Solution: the strain along [0001] under uniaxial stress needed for a given minimum direct gap of TlGeI3 (R3m)

The task is to find the strain along [0001] under uniaxial stress at which TlGeI3 (R3m) has a minimum direct gap of 1.403 eV, to within 0.007 eV. The minimum direct gap is calculated with HSE06@PBE in GPAW. Before these calculations, the structures had been relaxed with r2SCAN. We are restricted to runs at -0.8, 0, +0.8 and +1.6 %.

The search begins with a run at 0 %, which gives 1.304 eV. Since the result is too low and one point alone does not give a direction, a second run follows at -0.8 %. The result is 1.254 eV.

From a straight line through the two latest points, the target should be near +1.58 %. At +1.6 %, the nearest possible setting, we get 1.404 eV. This meets the target of 1.403 eV within the tolerance, and the search ends.